The aim is to find the biaxial strain in the (001) plane at which the in-plane stress of Mg4VN4 (P-43m) reaches -5.05 GPa, within 0.80 GPa. Calculations with MACE-MPA-0 in MACE answer this. Calculations could be carried out at -2.4, -1.2, +1.2 and +2.4 % and at no other settings.

Run one is at +2.4 %, with a result of 6.22 GPa. The result so far is too high. It is known that more stretching needs more tensile stress. The next run therefore uses +1.2 %. It gives 3.23 GPa. A straight line through the last two runs reaches the target at about -2.1 %. The nearest available setting is -2.4 %. It gives -7.23 GPa. Fitting a straight line to the last two runs points to about -1.6 %. We take -1.2 % as the nearest option. The result is -3.47 GPa. The search ends without a match. The target of -5.05 GPa lies between the results for -2.4 % and -1.2 %. Neither result is within the tolerance. The best available setting is -1.2 %, which gives -3.47 GPa. Linear interpolation places the target near -1.7 %.

Each run mentioned so far appears in the table below. Rows follow the order in which the runs were made.

<table>
<tr><th>strain (%)</th><th>in-plane stress (GPa)</th></tr>
<tr><td>2.4</td><td>6.22</td></tr>
<tr><td>1.2</td><td>3.23</td></tr>
<tr><td>-2.4</td><td>-7.23</td></tr>
<tr><td>-1.2</td><td>-3.47</td></tr>
</table>